To find the biaxial strain in the (100) plane at which the minimum direct gap of Si2GeN4 (Pm) is 4.24 eV, within 0.01 eV, I ran a series of calculations with GFN1-xTB in tblite. Bear in mind that the calculations can be set up at -1.5, -0.75, 0, +0.75 and +1.5 % and at no other settings.

I started at 0 % and got 4.17 eV. This was below the target, but with only one run I could not tell which direction to take, so I tried -1.5 % next and got 4.24 eV. Since this lies within the tolerance, the search was complete after two runs.